Using PBEsol in VASP 6.6.1, the formation energy is calculated for candidates from 9 crystals that contain cadmium in turn until one lies within 0.0400 eV/atom of -0.3122 eV/atom. The following values of the mean nearest-neighbour distance come from earlier calculations on the candidates.

```
candidate     structure  mean nearest-neighbour distance (Å)
InCd3              Immm                                 2.93
CdHg4Te3Se2        C2/m                                 2.88
Cd6AsP3            R-3m                                 2.66
CdAg6Cl8          Fm-3m                                 2.68
Zn2CdSnO4          Imm2                                 2.05
CdPd5Se          P4/mmm                                 2.59
CsCd4P3          P4/mmm                                 2.77
BaSr2CdSiGe4         Cm                                 2.78
Ga4CdCuO8         F-43m                                 2.00
```

Among crystals that contain cadmium, a larger mean nearest-neighbour distance has mostly gone with a higher formation energy in earlier results. The choice of candidates follows this trend.

1. Starting with Cd6AsP3, the result is 0.1507 eV/atom.
2. Above target. Next is CdPd5Se, chosen for its smaller mean nearest-neighbour distance (2.59 Å), with the result -0.2929 eV/atom.

The value falls inside the tolerance. This is the crystal the search was for.